The biaxial strain in the (110) plane needed for a chosen volume per atom in TiSiC2 (P-4m2)

The question is at which biaxial strain in the (110) plane the volume per atom of TiSiC2 (P-4m2) reaches 11.50 Å³, within 0.02 Å³. We answer it with PBEsol calculations in Quantum ESPRESSO. The available runs are at -3, -2, -1 and 0 % only.

At 0 % the result is 11.58 Å³.

So far the result is too high. The physics helps here: stretching a crystal usually gives it more volume. Following that, we run −1 % and obtain 11.49 Å³.

That is inside the tolerance. No further runs are needed.